Which biaxial strain in the (0001) plane gives K2BaMgP2O8 (P-3m1) a band gap of 7.34 eV? A deviation of up to 0.01 eV is accepted. The band gap is calculated with HSE06@PBE in GPAW. The structures were relaxed beforehand with r2SCAN. Only -1.5, -1, -0.5 and 0 % are open to calculation.

The first setting tried is 0 %. It yields 7.32 eV. The result is too low, and the first run sat at the edge of the range. So only one direction is left. Running -1 % gives 7.42 eV. The results at -1 % and 0 % bracket the target. Next is -0.5 %, which lies between them. It gives 7.37 eV. The search ends without a match. The target, 7.34 eV, lies between the results for -0.5 % and 0 %, and both miss the tolerance. Closest: 0 %, giving 7.32 eV. Linear interpolation puts the target near -0.20 %.